The biaxial strain in the (0001) plane giving LuYAl2O6 (P-3m1) a band gap of 3.77 eV (within 0.02 eV) is sought. Each run uses PBEsol in VASP. Runs are available only at -3.6, -2.4, -1.2 and 0 %.

Initial setting 0 %, result 3.64 eV.

Result of the first run is below the target. That run already sat at the limit of the range, so the search can only move one way. -1.2 % gives 3.74 eV.

Still short of the target. Further on at -2.4 % gives 3.83 eV.

Result: no setting qualifies. Closest is -1.2 % with 3.74 eV. The target of 3.77 eV lies between the values for -2.4 % and -1.2 %, two neighbouring settings, and interpolating linearly between them places it at about -1.6 %.

Summary of all runs above, oldest first:

<table>
<tr><th>strain (%)</th><th>band gap (eV)</th></tr>
<tr><td>0</td><td>3.64</td></tr>
<tr><td>-1.2</td><td>3.74</td></tr>
<tr><td>-2.4</td><td>3.83</td></tr>
</table>